Finding the biaxial strain in the (001) plane that gives TaNbAl2O8 (Cm) a chosen volume per atom

For TaNbAl2O8 (Cm), we want the biaxial strain in the (001) plane that gives a volume per atom of 11.55 Å³ within 0.01 Å³. Calculations with PET-MAD-S 1.6+D3(BJ) in UPET 0.3.1 settle this. The set of possible settings is limited to -3, -2, -1 and 0 %.

At 0 %, the first result is 11.81 Å³. Our value is too high. It is known that stretching a crystal usually gives it more volume. Following that, we try −1 % and obtain 11.71 Å³. From the last two runs, a linear estimate places the target at about −2.6 %. At −3 %, the nearest available setting, we obtain 11.55 Å³. The run at −3 % gives 11.55 Å³, which meets the target of 11.55 Å³. This took three runs.